# Which pressure gives Li2Te (antifluorite) the electronic permittivity we want?

At which pressure does the electronic permittivity of Li2Te (antifluorite) reach 4.741, to within 0.010? Calculations with r2SCAN in the unnamed plane-wave code can answer that. The search is confined to 0, 2, 4 and 6 GPa, as these are the only settings at which runs can be made.

At 0 GPa, the starting point, the result is 4.559. A shortfall at the very edge of the range tells us where not to look. The search therefore continues on the one remaining side with 2 GPa, which returns 4.651.

By a linear estimate from the last two runs, the target lies near 4.0 GPa. The run at 4 GPa, the nearest setting available, gives 4.734. That meets the target within the tolerance, so no further runs are needed.